Which of 13 sheets that contain sulfur has an electron affinity of 5.2 eV, within 0.1 eV? I calculate the electron affinity with PBEsol in SIESTA 5.4.2, one candidate at a time. I list below the known band gap of the candidates, as obtained in earlier calculations.

| candidate | band gap (eV) |
|---|---|
| Bi4Sb2S9 | 0.655 |
| W3MoS8 | 1.871 |
| NbS2Br2 | 1.469 |
| PbS | 1.578 |
| Al3GaTe2SeS | 1.764 |
| TiSn2S6 | 0.484 |
| HfSn2Se3S3 | 0.512 |
| NbS2I2 | 1.353 |
| Ga4Te2SeS | 1.531 |
| Al2SeS | 1.988 |
| Bi4TeS5 | 0.989 |
| BiSb3Te2Se2S2 | 0.668 |
| ZrHfS4 | 1.008 |

In earlier results for sheets that contain sulfur, the electron affinity mostly went down when the band gap went up. This guides the search.

The search begins with NbS2Br2. Its electron affinity is 4.1 eV. Since this falls short, the next candidate should have a smaller band gap. I choose BiSb3Te2Se2S2, at 0.668 eV, and get 4.6 eV. Below the target. A crystal with a smaller band gap comes next, HfSn2Se3S3 with 0.512 eV, giving 5.6 eV. A linear estimate from the last two results gives a band gap of roughly 0.574 eV. The closest remaining candidate is Bi4Sb2S9 (0.655 eV), which yields 5.2 eV. The result lies within the tolerance, so this crystal is the one sought.